Search for the strain along [110] under uniaxial stress at which SiC (zinc blende) reaches a given lattice thermal conductivity at 300 K

Goal: a lattice thermal conductivity at 300 K of 428 W/(m K) for SiC (zinc blende), within 2 W/(m K), by varying the strain along [110] under uniaxial stress. All runs use PET-MAD-S 1.6 in UPET. Calculations can be run at 0, +0.8, +1.6 and +2.4 % and at no other settings.

The search starts at +1.6 % with a result of 446 W/(m K). The value is too high. With only one run the direction is unknown, so the next run probes 0 % and gives 464 W/(m K).

Since the last step led away from the target, the search turns to +2.4 %, which gives 429 W/(m K). With this result inside the tolerance, the search for 428 W/(m K) is complete.